For TaNb3O8 (C222), the lattice parameter c depends on the pressure. We look for the setting that gives 5.6499 Å, within 0.0050 Å, using PBEsol in VASP. Only a fixed set of settings can be run: 0, 4, 8 and 16 GPa.

A first calculation at 0 GPa gives 5.6801 Å. Here the result is too high. Since pressure usually shortens the lattice parameters, we can tell where to look rather than guess. The next run uses 8 GPa, and it yields 5.6256 Å. Drawing a straight line through the last two results, we expect the target near 4.4 GPa. We run at 4 GPa, the closest setting available, and obtain 5.6513 Å. The run at 4 GPa gives 5.6513 Å, which is close enough to 5.6499 Å. The search ends after three runs.